A wanted density for MnNiSi (P6_3/mmc) by adjusting the pressure

Sought: the pressure that brings the density of MnNiSi (P6_3/mmc) to 7.56 g/cm³, within 0.01 g/cm³. Each run uses LDA in the unnamed plane-wave code. Only the settings 0, 1.5, 3 and 6 GPa are available for calculation, and no values in between can be run.

The first run, at 1.5 GPa, gives 7.42 g/cm³. It is known that pressure raises the density. Because the current value is too low, the next run used 3 GPa and obtained 7.47 g/cm³.

Drawing a straight line through the last two results puts the target near 5.7 GPa. The run at 6 GPa, the nearest setting, gives 7.56 g/cm³. Since the result is within the tolerance, the search ends.